Which of 11 crystals of space group Imm2 that contain germanium has a minimum direct gap of 1.640 eV, within 0.070 eV? Candidates were calculated one at a time using HSE06@PBE in GPAW. Before these calculations, all structures were relaxed with PBE.

The table below gives the known mean atomic mass for every candidate.

```
candidate  mean atomic mass (u)
SiGeC14                   16.80
Ge3Sn3N8                  49.01
Sr6SiGeO2                 65.84
SiGe5                     65.21
Si3Ge                     39.22
Ge2N2O                    37.85
Si2Ge                     42.93
Zr3Ge3N8                  43.12
Hf3Ge3N8                  61.82
Si3Ge2Sn                  58.04
Si4GeSn                   50.61
```

Previous results for crystals of space group Imm2 that contain germanium had shown that a higher mean atomic mass was mostly accompanied by a smaller minimum direct gap, and the next pick was based on this. A first calculation for SiGe5 returned 0.736 eV. To bring the value up, a lower mean atomic mass was needed. Si4GeSn, at 50.61 u, was calculated and returned 0.923 eV. With the result too low, the search moved to a lower mean atomic mass: Si2Ge (42.93 u), which gave 1.677 eV. This crystal fulfilled the target, 1.640 eV, and the search ended after three runs.